For MoS2 (P6_3/mmc), the aim is an electron affinity of 4.483 eV, within 0.010 eV, and the quantity to be varied is the number of layers. The calculations were carried out at the LDA level in PySCF. All structures had been relaxed beforehand at the PBE+D3(BJ) level. Calculations are, however, available only at 1, 2, 3 and 4 layers, so the answer must be drawn from these settings alone.

At 4 layers, the calculation yields 4.626 eV. 3 layers is taken next, because the first run, made at the outermost setting, returned a value that was too high and so left only one direction open. The value at 3 layers is 4.581 eV. The last step went in the right direction but not far enough, so the next run is at 2 layers, further on. It gives 4.489 eV. The target of 4.483 eV is thereby met to within the tolerance, and the search stops here.